Among 15 crystals of space group Immm, we look for a formation energy of -0.41 eV/atom, with a tolerance of 0.09 eV/atom. The formation energy is calculated with PBEsol in VASP 6.6.1, one crystal after another.

The mean nearest-neighbour distance of each candidate is known from previous calculations and is given in the table.

```
candidate   mean nearest-neighbour distance (Å)
YSc2Al2N5                                  2.13
Ti2NbN3                                    2.11
MnCo5NiPt                                  2.50
NiAsTe                                     2.56
YIn2N3                                     2.32
Ti4WN5                                     2.10
HfTiTa2O8                                  2.02
Nb2MoSnO8                                  2.02
Zr3CN2                                     2.29
Co2Pd3Si10                                 2.34
AgW3                                       2.67
TaMo3                                      2.72
Mg3Zn2O5                                   2.10
Zr2Hf3N5                                   2.24
Ga4InN5                                    2.10
```

Earlier work on crystals of space group Immm shows that their formation energies mostly grow with their mean nearest-neighbour distances, so the mean nearest-neighbour distance of a candidate is a fair guide to its formation energy.

The search begins with Zr2Hf3N5. Its calculated formation energy is -1.98 eV/atom. The result is below the target. Next is MnCo5NiPt, with a larger mean nearest-neighbour distance of 2.50 Å, which gives 0.03 eV/atom. This is too high, so we go to a crystal with a smaller mean nearest-neighbour distance: Co2Pd3Si10, whose mean nearest-neighbour distance is 2.34 Å. It gives -0.42 eV/atom. This crystal meets the target of -0.41 eV/atom, so the search stops after three runs.